### The share of Te replaced by Se at which MgTe (wurtzite) reaches a given volume per atom

To find the share of Te replaced by Se at which MgTe (wurtzite) has a volume per atom of 26.853 Å³ (within 0.400 Å³), calculations were run with LDA using CP2K 2026.2. The settings covered by the runs are 0, 66.7, 83.3 and 100 %. No other settings can be checked with this data.

Starting at 0 %, the calculation gives 33.085 Å³. The first run used a setting at one end of the available range, and its value came out too high. Only settings on one side of it remain, so the next run uses 66.7 %. It gives 28.105 Å³. A straight line through the last two runs reaches the target at about 83 %. The nearest available setting is 83.3 %, which gives 26.998 Å³. Since this falls within the tolerance, the search is complete.